### Finding the pressure that gives VO2 (P4_2/mnm) a desired Sommerfeld coefficient

For VO2 (P4_2/mnm), the pressure is sought at which its Sommerfeld coefficient comes to 6.0 mJ/(K²·mol of atoms), within 0.1 mJ/(K²·mol of atoms), by means of PBEsol+DMFT calculations performed with w2dynamics 1.1.5 on the bands of Quantum ESPRESSO 7.5. Structural relaxation had been performed earlier with r2SCAN, and the resulting crystal structures were used as they were. The calculations assume a paramagnet at 600 K. Calculations are available only at 0, 2.5, 5 and 10 GPa, so the answer can be given only in terms of these settings.

The first setting tried is 10 GPa, which gives 5.7 mJ/(K²·mol of atoms).

The opening run used a setting at the limit of the range, and its value turned out to be too low. This left only one side of the range open, so the search moved on to 5 GPa, where the value was 6.0 mJ/(K²·mol of atoms). With this value inside the tolerance, the search is complete, having taken two runs in total.